Finding the right shear modulus among crystals that contain titanium

Goal: find which of 14 crystals that contain titanium has a shear modulus of 132.8 GPa, within 4.0 GPa. We calculate the shear modulus one candidate at a time with PET-OMat-S in UPET.

From earlier calculations we already know the volume per atom for every candidate. Here they are:

<table>
<tr><th>candidate</th><th>volume per atom (Å³)</th></tr>
<tr><td>TiNb4CN4 (R3m)</td><td>10.88</td></tr>
<tr><td>Ti3Cr3Al2C4 (P3m1)</td><td>11.55</td></tr>
<tr><td>HfTi3Nb2N6 (P4/mmm)</td><td>10.52</td></tr>
<tr><td>Ti4PdPt3Ge4 (P-43m)</td><td>17.84</td></tr>
<tr><td>Ti4AlCN4 (R3m)</td><td>9.59</td></tr>
<tr><td>LiTi4CuS8 (F-43m)</td><td>18.28</td></tr>
<tr><td>TiV2W (Heusler)</td><td>14.86</td></tr>
<tr><td>ZrTi2VSi4 (Cmmm)</td><td>15.20</td></tr>
<tr><td>Li3TiAl2O6 (C2/m)</td><td>8.78</td></tr>
<tr><td>ZrTiSi2 (P2_1/m)</td><td>16.43</td></tr>
<tr><td>Ti2SnP (P6_3/mmc)</td><td>18.13</td></tr>
<tr><td>TiVO3 (cubic perovskite)</td><td>11.47</td></tr>
<tr><td>TiPdSi2 (Pmn2_1)</td><td>14.54</td></tr>
<tr><td>ZrTiNiSi3 (Amm2)</td><td>15.15</td></tr>
</table>

In earlier results for crystals that contain titanium, those with a larger volume per atom mostly showed a lower shear modulus. So we lean on the volume per atom when choosing. First candidate: Ti4PdPt3Ge4, with a shear modulus of 55.8 GPa. Too low, so we chose TiVO3, with a smaller volume per atom of 11.47 Å³. It gives 56.1 GPa. Below target. Next is Ti4AlCN4, with a smaller volume per atom (9.59 Å³). Result: 145.6 GPa. The linear estimate points to a volume per atom of about 9.86 Å³. Closest among the rest is HfTi3Nb2N6, with 10.52 Å³. Result: 131.0 GPa. This is the crystal we were looking for, found after four runs.